**Search over shear strain between [001] and [110] for a chosen minimum direct gap of BaSnO3 (cubic perovskite)**

For BaSnO3 (cubic perovskite), the shear strain between [001] and [110] giving a minimum direct gap of 0.69 eV, to within 0.01 eV, was sought through a series of calculations with LDA in Elk. Structural relaxation had been carried out earlier with a different method, PBE. The runs were restricted to the following settings: 0, +1.2, +2.4 and +3.6 %.

The run at 0 % came first and gave 0.77 eV. At the outermost setting, the first run had returned a value above the target. The search continued on the one remaining side with +1.2 %, which gave 0.73 eV. The straight line through the two most recent results crossed the target near +2.4 %. At +2.4 %, the nearest available setting, the result was 0.69 eV. This was within the tolerance, and the search ended.